## The volume per atom of Bi2Se3 (tetradymite) as a function of pressure

Target: a volume per atom of 27.31 Å³ for Bi2Se3 (tetradymite), within 0.20 Å³. Setting: pressure. Method: PBEsol in the unnamed code. Calculations are available only at -1, 0, 1.8 and 30 GPa.

The first run, at 0 GPa, gives 26.61 Å³. The value so far is too low. Since pressure lowers the volume per atom, the next run uses −1 GPa. It gives 27.19 Å³. This is within the tolerance of the target, so the search stops.